The question: which of 11 films that contain oxygen has an electron affinity of 4.08 eV, within 0.10 eV? The electron affinity is calculated with PBE in GPAW, one candidate at a time. These calculations use structures that were relaxed with PBEsol.

The band gap of every candidate is known from earlier calculations. Here they are.

| candidate | crystal structure | film | band gap (eV) |
|---|---|---|---|
| Zn3Te2O(10-10) | – | 11 Å, O at the surface | 0.674 |
| Ta2O5(100) | Pmmn | 5.8 Å | 2.137 |
| HfTiO4(110) | Pmc2_1 | 7.1 Å | 3.442 |
| SiGeO4(100) | P-42_1m | 4.3 Å | 3.192 |
| Y2HfSiO7(010) | Cm | 9.2 Å | 3.915 |
| Au2O3(010) | Fdd2 | 12.8 Å | 0.251 |
| In2O3(0001) | R-3c | 7.2 Å | 1.671 |
| BaO(001) | rock salt | 16.8 Å | 2.093 |
| SiGeN2O(010) | Cc | 11.3 Å | 2.511 |
| YGaO3(001) | C2/m | 12.0 Å | 1.913 |
| ZrHfO4(110) | I4_1/a | 7.1 Å | 3.548 |

The trend holds within films that contain oxygen. Earlier results link a larger band gap to a smaller electron affinity in most cases. So the band gap guides the choice.

We start with SiGeO4(100). The result is 5.26 eV.

Too high. The next choice is Y2HfSiO7(010), whose band gap is larger, at 3.915 eV. Its result is 1.75 eV.

The linear estimate from the last two results is a band gap of about 3.435 eV. Among the remaining candidates, HfTiO4(110) is nearest, with 3.442 eV. The result is 4.07 eV.

This is the crystal we were looking for. Its result matches the target, 4.08 eV.